The question addressed here is which of 11 crystals that contain nitrogen has a density of 7.433 g/cm³, within 0.100 g/cm³. The density is calculated with LDA in GPAW for one candidate at a time.

Each candidate's mean atomic mass is available beforehand and is given in the following table.

| candidate | mean atomic mass (u) |
|---|---|
| LiZnN (half-Heusler) | 28.78 |
| RhRu3N (Pm-3m) | 84.03 |
| LaYN2 (P4/mmm) | 63.96 |
| Na2SbPN4 (I-4) | 31.84 |
| Al2GaInN4 (Pm) | 36.82 |
| ScGa2In3N6 (C2/m) | 51.08 |
| Ge5SnN8 (R-3m) | 42.42 |
| ZnSiN2 (P-6m2) | 30.37 |
| YScInN3 (Imm2) | 48.45 |
| Cu3N (ReO3 type) | 51.16 |
| Al2InAs2N (I-4m2) | 55.44 |

Previous results for crystals that contain nitrogen suggest a common trend: where the mean atomic mass is higher, the density is mostly higher as well, and the search draws on this. Starting with Na2SbPN4, the calculation gives a density of 4.215 g/cm³. With the value too low, the next choice is Al2InAs2N, which has a higher mean atomic mass of 55.44 u and gives 4.980 g/cm³. The result lies below the target, so the next candidate should have a higher mean atomic mass. This is RhRu3N, whose mean atomic mass is 84.03 u, and it yields 11.616 g/cm³. A linear estimate based on the last two results suggests a mean atomic mass of about 66.01 u. Of the remaining crystals, LaYN2 (63.96 u) lies nearest to this, and its result is 6.669 g/cm³. Across the four runs carried out, no crystal met the requirement. The guiding rule and the values already obtained indicate that the desired mean atomic mass should lie between 63.96 u and 84.03 u, and because none of the untried candidates falls inside these bounds, the search was brought to an end. The nearest value was found for LaYN2, namely 6.669 g/cm³.